Using PBEsol in CP2K 2026.2, we calculate the formation energy of 8 crystals that contain hafnium one after the other until one of them comes within 0.100 eV/atom of -3.415 eV/atom.

For every candidate we already know the mean atomic mass, as listed below.

| candidate | structure | mean atomic mass (u) |
|---|---|---|
| Sr2HfTiO6 | Amm2 | 50 |
| ScHfTi2Si4 | Pm | 54 |
| NaLaZrHfO6 | I-4 | 53 |
| Hf2TiN | Cmmm | 105 |
| CaHfAl2O6 | Pmma | 37 |
| Ba2HfTiO6 | P4mm | 60 |
| HfPbO3 | P4mm | 87 |
| Hf2Ag | Cmcm | 155 |

Among crystals that contain hafnium, a higher mean atomic mass mostly goes with a higher formation energy, according to earlier results. This guided which candidate to try next. For Hf2Ag, the first candidate, the calculated formation energy is -0.012 eV/atom. Since the value is too high, the next choice is Ba2HfTiO6, with a lower mean atomic mass of 60 u. Its result is -3.379 eV/atom. This crystal therefore meets the requirement, which completes the search after two runs.